Among 12 crystals of space group P4/mmm we look for a crystal whose volume per atom is 13.99 Å³ to within 0.30 Å³. Each candidate is calculated separately with PBEsol, using the unnamed plane-wave code. The following table gives the known mean atomic mass of every candidate.

```
candidate	mean atomic mass (u)
TiNbCN	41.70
TiTaIr2	153.31
ZrAg	99.55
Al3NiRh2	57.58
CdPd5Se	103.35
Ta3Mo	159.70
SrCaZr2O6	40.61
VWGe4	87.55
BaYSe2F	80.64
Al4CoNi3	42.87
Al5Ni2PtRu2	64.95
NbWGe4	94.54
```

For crystals of space group P4/mmm, earlier results indicate that a higher mean atomic mass mostly goes with a larger volume per atom. The search uses this relation.

The calculation for BaYSe2F, the first candidate, gives a volume per atom of 26.36 Å³. The last value is too high. Choosing a lower mean atomic mass leads to SrCaZr2O6, with a mean atomic mass of 40.61 u, which gives 13.92 Å³. SrCaZr2O6 meets the target with 13.92 Å³, after two runs.